**Finding a wanted longitudinal speed of sound among crystals that contain oxygen**

The aim is to find which of 15 crystals that contain oxygen has a longitudinal speed of sound of 10.46 km/s, within 0.10 km/s. The longitudinal speed of sound is calculated with SCAN in VASP, one candidate at a time. For each candidate, the volume per atom has already been calculated. These values are given in the table that follows.

| candidate | volume per atom (Å³) |
|---|---|
| MgZrAl2O6 (P4/mmm) | 9.4 |
| TiSiO4 (Cmmm) | 9.1 |
| ZrSnO3 (cubic perovskite) | 14.2 |
| CaZrAl2O6 (P4/mmm) | 9.7 |
| SrZrAl2O6 (P4/mmm) | 10.0 |
| PbTiO3 (cubic perovskite) | 12.2 |
| ZnO (zinc blende) | 11.8 |
| Ba2ZrPbO6 (P4/mmm) | 15.2 |
| ZrAl2PbO6 (P4/mmm) | 10.1 |
| MgTiO3 (cubic perovskite) | 11.1 |
| Ba2ZrSnO6 (P4/mmm) | 14.5 |
| HfO2 (P4_2/mnm) | 12.3 |
| TiO2 (P4_2/mnm) | 10.4 |
| PbZrO3 (cubic perovskite) | 14.3 |
| Ba2TiPbO6 (Fm-3m) | 14.3 |

Earlier results for crystals that contain oxygen indicate that the volume per atom and the longitudinal speed of sound mostly move in opposite directions. Candidates with a larger volume per atom are therefore expected to have a lower longitudinal speed of sound. The first candidate is TiO2, whose longitudinal speed of sound comes out as 9.48 km/s. Since the result is below the target, a crystal with a smaller volume per atom is chosen next. This is TiSiO4, whose volume per atom is 9.1 Å³, and its result is 10.49 km/s. Since this result is within the tolerance of the target value, the search among the candidates is complete.